### Target longitudinal speed of sound of ZnGeP2 (P-4m2): search over share of Ge replaced by Si

For ZnGeP2 (P-4m2), the share of Ge replaced by Si is to be found at which the longitudinal speed of sound equals 6.678 km/s to within 0.050 km/s. The question is answered by calculations with HSE06, using the unnamed code. No settings other than 0, 33.3, 66.7 and 100 % were considered in the calculations.

First, a run at 0 % is performed, giving 6.128 km/s. A value that was too low was obtained in the first run, which used one of the two extreme settings. The remaining candidates all lay on one side, and 66.7 % was taken next. The result was 6.712 km/s. This value lies within the tolerance, so the search was concluded after two runs.